The question considered here is which of 9 crystals of space group Pmn2_1 reaches a band gap of 2.55 eV to within 0.08 eV. Calculations in GPAW 26.7.0 with GLLB-SC address it, candidate by candidate. Structural relaxation had been carried out beforehand with r2SCAN, and the resulting structures were used without further change.

The following table lists the known mean atomic mass of each candidate.

```
candidate,mean atomic mass (u)
Al2AsP,40.0
Cd3WN4,72.1
Zn3MoN4,43.5
Cd2SeS,84.0
Mg2ZnCdHg2Te6,116.1
CdAg2GeS4,66.1
Cd2TeSe,107.8
Zn3WN4,54.5
GaInSeS,73.9
```

For crystals of space group Pmn2_1, previous results suggest that the mean atomic mass and the band gap tend to move in opposite directions: those with a higher mean atomic mass mostly have a smaller band gap. This serves as a guide in the present search.

As the first candidate, Al2AsP is calculated, yielding a band gap of 2.92 eV. Since the result exceeds the target, the next candidate is chosen with a higher mean atomic mass. This is Zn3WN4, with a mean atomic mass of 54.5 u, and its calculation yields 4.05 eV. The value obtained for Zn3WN4 moved in the wrong direction, indicating that the mean atomic mass is not all that governs the result. To lower the result, a candidate with a higher mean atomic mass is selected, namely Cd2SeS (84.0 u). It yields 1.68 eV. A linear estimate from the last two results puts the target near a mean atomic mass of 73.2 u. The closest remaining candidate is GaInSeS (73.9 u), which yields 2.50 eV. This crystal is therefore the one that was sought, and the search ends after four runs.